## Screening crystals that contain zirconium by effective electron mass

This search goes through 11 crystals that contain zirconium one at a time, calculating the effective electron mass with LDA in GPAW 26.7.0, until one reaches 0.27 mₑ within 0.02 mₑ.

From earlier calculations, the candidates have the following minimum direct gaps:

```
candidate                  minimum direct gap (eV)
ZrHfO4 (I-4m2)                                 4.3
ZrGeO4 (P-4m2)                                 1.2
ZrGe2O6 (C222)                                 4.3
ZrSO (P2_13)                                   3.0
CaZrO3 (cubic perovskite)                      3.5
Ba3ZrHf2O9 (P4/mmm)                            3.5
Sr2ZrHfO6 (I4/m)                               3.9
Zr3Si3N8 (R3)                                  2.4
BaZr2PbO6 (Cm)                                 3.8
ZrGeO4 (Pmmn)                                  1.3
Zr2SnPbO6 (Pmm2)                               1.7
```

Among earlier results for crystals that contain zirconium, those with a larger minimum direct gap mostly have a larger effective electron mass, which guides the choice here.

1. The first candidate is Ba3ZrHf2O9, with an effective electron mass of 0.48 mₑ.
2. Too high. A smaller minimum direct gap should help, so ZrSO (3.0 eV) comes next, giving 0.83 mₑ.
3. ZrSO does not follow the rule of thumb: its result lies further from the target, so the minimum direct gap alone is not enough. We continued. To bring the value down, the search moved to a smaller minimum direct gap: ZrGeO4 (P-4m2), with 1.2 eV, gave 0.27 mₑ.

This is the crystal sought, so the search ends here.